## Search among crystals with the half-Heusler structure that contain antimony for a given density

A density of 8.43 g/cm³, with a tolerance of 0.05 g/cm³, is to be found among 8 crystals with the half-Heusler structure that contain antimony. Each candidate is calculated separately with LDA in GPAW.

Values of mean atomic mass are known in advance for all candidates and are shown below.

| candidate | mean atomic mass (u) |
|---|---|
| ZnNiSb | 81.94 |
| VFeSb | 76.18 |
| MgAuSb | 114.35 |
| TaFeSb | 119.52 |
| TiFeSb | 75.16 |
| MgAgSb | 84.64 |
| NbFeSb | 90.17 |
| TiRuSb | 90.23 |

Earlier results for crystals with the half-Heusler structure that contain antimony indicate that those with a higher mean atomic mass mostly have a higher density, and the choice was guided by this.

The first candidate is TaFeSb, for which a density of 12.00 g/cm³ is obtained. The value is too high. A candidate with a lower mean atomic mass, ZnNiSb at 81.94 u, was calculated next and yields 8.45 g/cm³. This crystal is thus the one that was sought, found after two runs.